The task here is to find, among 13 elemental crystals, a crystal whose elastic constant C11 is 192.89 GPa within 20.00 GPa. Each candidate is calculated in turn with PW91 in VASP.

We begin from the mean nearest-neighbour distance of the candidates, taken from earlier calculations and given in the table that follows.

| candidate | mean nearest-neighbour distance (Å) |
|---|---|
| Ru (fcc) | 2.70 |
| Cs (bcc) | 5.31 |
| Pd (fcc) | 2.79 |
| Ni (fcc) | 2.49 |
| Cu (fcc) | 2.57 |
| Ba (bcc) | 4.33 |
| Ge (P4_32_12) | 2.53 |
| Au (fcc) | 2.95 |
| Ir (fcc) | 2.75 |
| V (bcc) | 2.59 |
| K (bcc) | 4.57 |
| Pt (fcc) | 2.81 |
| Au (bcc) | 2.86 |

Earlier results for elemental crystals show that those with a larger mean nearest-neighbour distance mostly have a lower elastic constant C11. We use this to guide the choice among the candidates.

We begin with Ru, whose elastic constant C11 comes out at 471.85 GPa. This is too high, so the next candidate should have a larger mean nearest-neighbour distance. We take Ba, with a mean nearest-neighbour distance of 4.33 Å, and obtain 12.16 GPa. We are below the target, so a crystal with a smaller mean nearest-neighbour distance comes next. For Au (fcc), with 2.95 Å, the value is 153.99 GPa. Too low. Following the rule of thumb, we move to a smaller mean nearest-neighbour distance and calculate Ir (2.75 Å), which gives 574.81 GPa. If the value changed linearly with the mean nearest-neighbour distance, the target would lie at about 2.93 Å. Of the candidates still open, Au (bcc) (2.86 Å) is the closest, and it gives 132.77 GPa. To raise the value, the next candidate is Pd, with a smaller mean nearest-neighbour distance, namely 2.79 Å. Its result is 199.70 GPa. This value lies within the tolerance of the target, so this crystal is the one we were looking for.